LDA calculations in GPAW 26.7.0 are used to find the biaxial strain in the (001) plane that gives YNbSiGeS8 (I-4m2) a mean nearest-neighbour distance of 2.2189 Å. A result within 0.0010 Å counts as a match. Calculations can be run at -3, -2, -1 and 0 % and at no other settings.

The search starts at 0 %. The result there is 2.2413 Å. So far the result is too high. Since stretching a crystal usually moves its atoms apart, the search moves to -2 %. The value there is 2.2262 Å. By a straight line through the last two results, the target lies at about -3.0 %. -3 % is the nearest setting that can be used. It gives 2.2185 Å. The search ends here, after three runs. The result is within the tolerance.